Problem: which of 10 crystals that contain hafnium has a band gap of 2.40 eV, within 0.10 eV? The band gap is calculated with vdW-DF2 in SIESTA, one candidate at a time.

For each candidate, earlier calculations provide the formation energy:

| candidate | structure | formation energy (eV/atom) |
|---|---|---|
| Zr2HfTiSi4 | Pm | -0.561 |
| HfIn2SiO7 | Cm | -2.507 |
| HfTaC2 | R-3m | -0.871 |
| HfTi2CN2 | P3m1 | -1.597 |
| Zr2HfGeO8 | Cm | -3.161 |
| Hf8O13 | R-3 | -3.437 |
| BaSrHfNbO6 | Pmmm | -3.498 |
| BaSrHfTiO6 | Pmm2 | -3.673 |
| BaSrZrHfO6 | Pmmm | -3.763 |
| Hf2In2O7 | C2/m | -2.733 |

Guide for the choice: in earlier results for crystals that contain hafnium, the band gap is mostly smaller where the formation energy is higher.

The search begins with BaSrHfNbO6, which gives 0.00 eV. To bring the value up, BaSrZrHfO6 is taken next, since its formation energy is lower (-3.763 eV/atom). The result is 3.28 eV. From the last two results, a linear estimate points to a formation energy of about -3.692 eV/atom. Of the remaining crystals, BaSrHfTiO6, at -3.673 eV/atom, is nearest. It gives 2.34 eV. That matches the target of 2.40 eV, and the search stops after three runs.